The task is to determine the biaxial strain in the (100) plane that brings the strain normal to the plane of VMnB4 (Pmmm) to -0.4 %, allowing a deviation of 0.1 %. Each run is a PBE calculation in VASP. Consider only -2.4, -1.2, +1.2 and +2.4 %, since runs at any other setting are not possible here.

The first run, at -1.2 %, gives 0.5 %.
The current result is too high. It is known that a crystal that is stretched in a plane usually gets thinner across it. The search therefore moves to +1.2 %, which gives -0.4 %.
The tolerance is satisfied, and the search is complete.